The question is at which biaxial strain in the (001) plane the volume per atom of GaN (zinc blende) reaches 11.59 Å³, within 0.01 Å³. We answer it with Stillinger-Weber calculations in LAMMPS. Keep in mind that the calculations are available at 0, +0.8, +1.6 and +2.4 % and at no other settings.

The first run, at 0 %, gives 11.48 Å³. The current value is too low, and stretching a crystal usually gives it more volume. This points to +0.8 % as the next setting. The run gives 11.58 Å³. This falls inside the tolerance, so no further runs are needed. In total the search took two runs.